## Finding the share of S replaced by Se that gives Zn7HgS8 (Pm) the wanted bulk modulus

This section asks which share of S replaced by Se gives Zn7HgS8 (Pm) a bulk modulus of 63.3 GPa, within 0.5 GPa. Each run is a SevenNet-l3i5 calculation in SevenNet. The choice is restricted to the settings 0, 12.5, 50, 87.5 and 100 %, since runs are possible at these values only.

The first run, at 0 %, gives 64.9 GPa. With the first run already at an end of the range and its value too high, there was just one direction left to go. Moving that way to 50 % gave 60.2 GPa. A linear estimate through the two most recent results points to about 17 %. At 12.5 %, the nearest setting available, we get 63.5 GPa. Since this lies within the tolerance, no further runs are needed.